Among 10 crystals that contain copper, a crystal with a density of 17.9 g/cm³, within 0.2 g/cm³, was sought. The density was calculated for one candidate at a time with HISS in the unnamed code. Known values of the mean atomic mass for the candidates are as follows.

| candidate | structure | mean atomic mass (u) |
|---|---|---|
| Cu5Sn | R32 | 73 |
| NiCuO2 | I4_122 | 39 |
| Ti3Cu2W | P4/mmm | 76 |
| Cd2Cu | antifluorite | 96 |
| NiCuPd4Sn2 | Pmmm | 98 |
| Cu3Ag | I4/mmm | 75 |
| AlCu5Hg2 | Fmmm | 93 |
| LaCuO2 | P6_3/mmc | 59 |
| SrCuO2 | Cmcm | 46 |
| CuPt2 | I4/mmm | 151 |

Among crystals that contain copper, a higher mean atomic mass has mostly gone with a higher density in earlier results, and the selection was made accordingly.

First, Cd2Cu was calculated. The result is 7.7 g/cm³. Too low. Moving to a higher mean atomic mass, the next candidate is CuPt2 (151 u), which yields 17.9 g/cm³. This crystal is the one sought, and the search ends after two runs.